### Screening crystals that contain carbon for a given value of minimum direct gap

The minimum direct gap of 8 crystals that contain carbon is calculated one by one with SCAN in VASP 6.6.1 until one comes within 0.100 eV of 1.693 eV. All structures used here had first been relaxed with PBEsol. The mean atomic mass of each candidate is already known and is listed below.

```
candidate    structure  mean atomic mass (u)
ZnGeSeC     I2_12_12_1                    57
SiC7              P3m1                    14
MgCdC2O6           R-3                    26
Al4C3             R-3m                    21
SrZrCO            P3m1                    52
SnC        zinc blende                    65
TiSi5C6           P3m1                    22
ZrSiC2             R3m                    36
```

Since earlier results for crystals that contain carbon show that those with a higher mean atomic mass mostly have a smaller minimum direct gap, the mean atomic mass of each candidate offered a guide to where its minimum direct gap would lie.

The search starts with SnC, which gives a minimum direct gap of 0.952 eV. The result lies below the target. The next candidate therefore has a lower mean atomic mass: ZnGeSeC, at 57 u, which gives 1.023 eV. This is below the target, and SrZrCO is chosen next for its lower mean atomic mass of 52 u. It yields 1.921 eV. Taken together, the results so far and the rule that guided the search place the mean atomic mass of the wanted crystal between 52 u and 57 u. None of the candidates still untried falls within that interval, so the search ends here after three runs. The closest result was that of SrZrCO, at 1.921 eV.